# Finding the biaxial strain in the (0001) plane that gives YTe (WC type) the wanted mean nearest-neighbour distance

The question here is at which biaxial strain in the (0001) plane the mean nearest-neighbour distance of YTe (WC type) reaches 3.1428 Å, within 0.0010 Å. We answer it with PBE calculations in CP2K. Runs can only be done at the following settings: 0, +0.75, +1.5 and +2.25 %.

At 0 %, the first calculation gives 3.1189 Å. Given that stretching a crystal usually moves its atoms apart, and with the last value too low, the search moves on to +0.75 %. That run gives 3.1266 Å. From a straight line through the last two points, the target should be at roughly +2.33 %. At +2.25 %, the nearest setting, we get 3.1424 Å. This is close enough to the target of 3.1428 Å, which ends the search after three runs.